We search for the strain along [100] under uniaxial stress that brings the mean nearest-neighbour distance of TaNbV2O8 (C2/m) to 2.0048 Å, with a tolerance of 0.0004 Å. Each run uses MACE-MPA-0 in MACE. The calculations can be set up for the following settings and no others: -3, -1.5, 0, +1.5 and +3 %.

We start at 0 % and obtain 2.0025 Å.

So far the result is too low. We know that stretching a crystal usually moves its atoms apart. This points to +1.5 % as the next setting, which gives 2.0046 Å. The result lies within the tolerance, and the target of 2.0048 Å is met after two runs.